**Progress report: searching crystals of space group Cm for a given formation energy**

The question is which of 11 crystals of space group Cm has a formation energy of −0.29 eV/atom, within 0.02 eV/atom. I answer it by calculating the candidates one after another with AM05 in SIESTA 5.4.2.

The table below gives the mean nearest-neighbour distance of each candidate, as known from earlier calculations.

| candidate | mean nearest-neighbour distance (Å) |
|---|---|
| Al6GaAs6N | 2.3084 |
| AlGa2N3 | 1.9207 |
| AlGa3SbAs3 | 2.4919 |
| W4Si5Ge3 | 2.6081 |
| PbBi3 | 3.1333 |
| Ga5In3SbAsP6 | 2.4439 |
| AlGa2P3 | 2.3716 |
| AlGa2Sb3 | 2.6681 |
| SiGe | 2.3921 |
| AlGa2As3 | 2.4704 |
| Cu2AgTeS3Cl | 2.3352 |

For crystals of space group Cm, the formation energy is mostly higher where the mean nearest-neighbour distance is larger, according to earlier results. This guided my choice.

The first candidate is Al6GaAs6N, with a formation energy of −0.43 eV/atom. Since the result is too low, I moved to AlGa2As3, whose mean nearest-neighbour distance is larger at 2.4704 Å. The result is −0.36 eV/atom. Drawing a straight line through the two latest results suggests a mean nearest-neighbour distance of roughly 2.6324 Å. The closest remaining crystal is W4Si5Ge3, at 2.6081 Å, which yields −0.29 eV/atom. I therefore ended the search here, since this is the crystal I set out to find.